Using PW91 in VASP, we look for the thickness of a hydrogen-capped film with (110) faces that brings the minimum direct gap of SiGe (zinc blende) to 1.25 eV, within 0.05 eV. The crystal structures were relaxed beforehand with PBEsol, and these calculations start from those structures. What we have to work with is a fixed set of settings, namely 3.9, 5.9, 7.9 and 9.8 Å.

First we try 3.9 Å. That gives 2.17 eV. The first run lay at the limit of the available settings, and its value is too high. Of the settings left, 5.9 Å is taken next. The result is 1.55 eV. Right direction, not enough distance, so we push on to 7.9 Å, which gives 1.26 eV. So we have hit the target of 1.25 eV within the tolerance, and it took three runs in total.